**Which pressure gives LaCuO2 (R-3m) the minimum direct gap we want?**

Here the task is to tune the pressure until the minimum direct gap of LaCuO2 (R-3m) is 2.40 eV, within 0.01 eV. The runs are done with PBEsol in VASP. In this exercise, calculations are limited to 0, 4, 8 and 16 GPa.

At 0 GPa, the first calculation gives 2.42 eV. Our first run sat at the end of the range of settings, and its value came out too high. Only settings on one side remain, so we try 8 GPa next, which gives 2.37 eV. Fitting a straight line through the last two runs gives about 3.2 GPa for the target. The next run is therefore at 4 GPa, the nearest available setting, and gives 2.40 eV. That is close enough to the target of 2.40 eV, and we stop after three runs.